**The share of Si replaced by Ge that gives W2MoSi6 (C222) a chosen density**

For W2MoSi6 (C222), the density depends on share of Si replaced by Ge. The aim is a value of 9.340 g/cm³, within 0.100 g/cm³. The calculations are done with PW91 in VASP. The settings at which a calculation may be performed are restricted to 0, 33.3, 50, 83.3 and 100 %.

A first calculation at 0 % gives 8.537 g/cm³.
An end setting was tried first, and the value was too low. The remaining settings all lie on one side of it. Next comes 50 %, which gives 9.678 g/cm³.
Draw a straight line through the last two results. It meets the target near 35 %. The closest setting is 33.3 %, which gives 9.311 g/cm³.
The target is 9.340 g/cm³, and this is within the tolerance. We stop here.